Goal: one of 12 crystals of space group C2/m with a transverse speed of sound of 2.28 km/s, within 0.10 km/s. Candidates are calculated singly with MACE-MPA-0 in MACE 0.3.16.

The volume per atom of each candidate is known from earlier calculations and is listed below.

| candidate | volume per atom (Å³) |
|---|---|
| TiTaAl2 | 16.314 |
| In2Ag3BiO6 | 16.526 |
| Al6GaInN8 | 9.257 |
| GaInAg2O4 | 13.983 |
| CuRu | 13.002 |
| Zr2HfVS8 | 22.378 |
| Ca2TaBiO6 | 14.369 |
| WGeSn | 17.214 |
| ZrW5N6 | 10.988 |
| Sc2Si2O7 | 11.869 |
| TiSiSn2O8 | 10.868 |
| NaScMn4As4 | 16.498 |

In earlier results for crystals of space group C2/m, the transverse speed of sound mostly went down when the volume per atom went up. This guides the search.

1. I start with ZrW5N6, which gives 2.55 km/s.
2. That is too high, so I take a crystal with a larger volume per atom next: Sc2Si2O7, whose volume per atom is 11.869 Å³. It gives 4.67 km/s.
3. The result for Sc2Si2O7 moved away from the target, against the rule of thumb, so the volume per atom is not all that counts. I continue the search. A larger volume per atom should bring the value down, so WGeSn is chosen, with 17.214 Å³. Its result is 2.59 km/s.
4. Too high, so I move to a larger volume per atom and pick Zr2HfVS8 (22.378 Å³). The result is 2.27 km/s.

With this crystal the search is complete after four runs.